Among 10 films with (11-20) faces, one is sought whose work function lies within 0.04 eV of 3.28 eV. The work function is obtained candidate by candidate from PBEsol calculations in the unnamed plane-wave code.

For each candidate, the mean nearest-neighbour distance has already been calculated. The values are as follows.

| candidate | crystal structure | film | mean nearest-neighbour distance (Å) |
|---|---|---|---|
| Pd3Pt2Te5(11-20) | – | 10 Å, Pt at the surface | 2.6852 |
| HfCu2P2(11-20) | P-3m1 | 9.4 Å | 2.3279 |
| ZrTiC2(11-20) | R-3m | 8.0 Å | 2.1388 |
| PdTe(11-20) | NiAs type | 10.4 Å | 2.6863 |
| Ni2Pd3Te5(11-20) | – | 10 Å, Ni at the surface | 2.5855 |
| TaGe2(11-20) | P6_222 | 4.1 Å | 2.6414 |
| HfTiNbN3(11-20) | P3m1 | 9.3 Å | 2.0769 |
| Fe2Pd3Te5(11-20) | – | 10 Å, Fe at the surface | 2.5908 |
| Si2Ge3C(11-20) | P3m1 | 7.4 Å | 2.1662 |
| Al6NiCuPt2(11-20) | P3m1 | 4.1 Å | 2.4814 |

The choice is guided by earlier results for films with (11-20) faces, in which a larger mean nearest-neighbour distance is mostly accompanied by a larger work function. Starting with Si2Ge3C(11-20), one obtains 4.64 eV. The result exceeds the target. The next candidate is therefore HfTiNbN3(11-20), whose mean nearest-neighbour distance is smaller at 2.0769 Å, and it yields 3.28 eV. This crystal meets the target within the tolerance and is the one sought, found after two runs.